## Tuning the lattice parameter c of ZrHf2TiN4 (Cmmm) by pressure

The question is at which pressure the lattice parameter c of ZrHf2TiN4 (Cmmm) reaches 3.1325 Å, within 0.0010 Å. We answer it with PBEsol calculations in VASP. Only the settings 0, 2, 4 and 8 GPa can be used here, so any value in between has to be judged from these runs.

The first run, at 0 GPa, gives 3.1473 Å.
The current value is too high, and pressure usually shortens the lattice parameters. This points to 4 GPa as the next setting. The run gives 3.1327 Å.
This is acceptably close to the target of 3.1325 Å, so the search is complete.